Finding a crystal with a wanted Young's modulus among crystals that contain strontium

Among 11 crystals that contain strontium, we want one with a Young's modulus of 130.2 GPa, accepting a deviation of up to 5.0 GPa. The candidates are run one by one with MACE-MPA-0 in MACE.

Previous calculations supply the volume per atom of each candidate. They are summarised in the following table.

| candidate | volume per atom (Å³) |
|---|---|
| Sr2CuS2O (Immm) | 20.674 |
| BaSrCu6O8 (Immm) | 14.785 |
| Sr2ZrOsO6 (P4/mmm) | 13.765 |
| SrMgS2 (P4/mmm) | 23.458 |
| SrIn2SbP (P6_3mc) | 30.966 |
| SrCu3O4 (P4/mmm) | 13.840 |
| BaSrCa2Sb2O (I4mm) | 29.535 |
| Sr3TiO5 (I4/mcm) | 15.730 |
| BaSrGe2O6 (Fm-3m) | 12.039 |
| SrCuO2 (P4/mmm) | 13.589 |
| SrAl2SnO6 (P-3m1) | 12.363 |

Among crystals that contain strontium, a larger volume per atom has mostly gone together with a lower Young's modulus in earlier results. That trend helps decide which candidate to try next. A first run for Sr3TiO5 yields 94.4 GPa. This falls short of the target. A candidate with a smaller volume per atom is needed, and SrAl2SnO6, with a volume per atom of 12.363 Å³, gives 122.5 GPa. Too low. We therefore moved to a smaller volume per atom and took BaSrGe2O6, with 12.039 Å³. It yields 271.9 GPa. After three runs, we stop here without a suitable crystal. To meet the target of 130.2 GPa, the volume per atom should lie between 12.039 Å³ and 12.363 Å³, as both our results and the search rule indicate. No remaining candidate has volume per atom in that interval. The closest we came was SrAl2SnO6, with 122.5 GPa.